**Finding the pressure that gives Sc2CdSnO6 (P-6m2) the wanted mean nearest-neighbour distance**

We seek the pressure at which Sc2CdSnO6 (P-6m2) attains a mean nearest-neighbour distance of 2.0168 Å to within 0.0010 Å, determining it through LDA calculations in the unnamed plane-wave code. Calculations are available only at 0, 3, 6 and 9 GPa, so the answer has to be drawn from these settings.

At 9 GPa, the initial calculation yields 2.0006 Å. The result so far was too low, and since pressure usually brings the atoms closer together, the next run used 3 GPa, which gave 2.0163 Å. As this result falls within the tolerance around the target of 2.0168 Å, the search stopped at this point.